The aim is to find the biaxial strain in the (11-20) plane at which MgZnCd2O4 (P3m1) has a mean nearest-neighbour distance of 2.0442 Å, within 0.0006 Å. Method: PBE in VASP. Calculations can be done at -1.5, -1, -0.5 and 0 % and at no other setting.

At 0 % the result is 2.0483 Å.

-0.5 % comes next, because stretching a crystal usually moves its atoms apart and the value so far is too high. It gives 2.0442 Å. That result is close enough to 2.0442 Å. The search stops after two runs.